The search concerned Fe3Si (Fm-3m): at which pressure would its net spin moment per atom be 1.142 μB, within 0.009 μB? It was carried out with PBE in GPAW with local orbitals. Calculations could be performed at 0, 5, 10 and 20 GPa, and at these settings alone.

At 5 GPa, the first calculation yielded 1.184 μB. The value was too high. Since one run alone did not indicate the direction, a second one followed at 20 GPa, giving 1.049 μB. The last two runs, joined by a straight line, pointed to about 9.7 GPa. The next run was therefore made at 10 GPa, the nearest setting available, and gave 1.139 μB. With this value inside the tolerance, the search was complete after three runs.